Goal: find the biaxial strain in the (0001) plane at which the volume per atom of SiGe (wurtzite) equals 21.6 Å³ to within 0.1 Å³. Method: Tersoff calculations in LAMMPS. Only the following settings can be used in a run: 0, +1, +2 and +3 %.

Run 1 is at 0 % and gives 21.3 Å³. At this point the result is too low. It is known that stretching a crystal usually gives it more volume. Applying this, the next setting is +2 %, and the run gives 21.9 Å³. A straight line through the last two runs reaches the target at about +1.0 %. The nearest available setting is +1 %, and it gives 21.6 Å³. This lies within the tolerance around the target, and the search is complete after three runs.